A maximum zone-centre phonon frequency without LO shift of 364.5 cm⁻¹ is wanted, within 10.0 cm⁻¹. The candidates are 13 crystals of space group Fmm2. Each is calculated in turn, with MACE-MPA-0 in MACE.

Earlier calculations give the following values of bulk modulus for the candidates.

| candidate | bulk modulus (GPa) |
|---|---|
| Ta3MoSi2 | 258.1 |
| TaNb7P8 | 197.2 |
| Fe2CoNiB2 | 228.9 |
| W3Si5Ge | 287.8 |
| TiTaAl9Mo | 147.8 |
| TiTaNbAl9 | 149.9 |
| ZrHf6TaN8 | 271.9 |
| Zr3MoSi2 | 137.1 |
| CdRh2Pb3 | 77.0 |
| Ti3MoSi2 | 186.7 |
| SiSnSe4 | 14.7 |
| Al3InNi2 | 96.5 |
| Ta5V3N8 | 317.9 |

Earlier results for crystals of space group Fmm2 show that those with a higher bulk modulus mostly have a higher maximum zone-centre phonon frequency without LO shift. This is used to guide the choice. A first calculation is made for Fe2CoNiB2. It gives 505.7 cm⁻¹. Too high a value is found. Next comes TiTaAl9Mo, whose bulk modulus is lower, at 147.8 GPa. The result is 362.4 cm⁻¹. The crystal sought has therefore been found.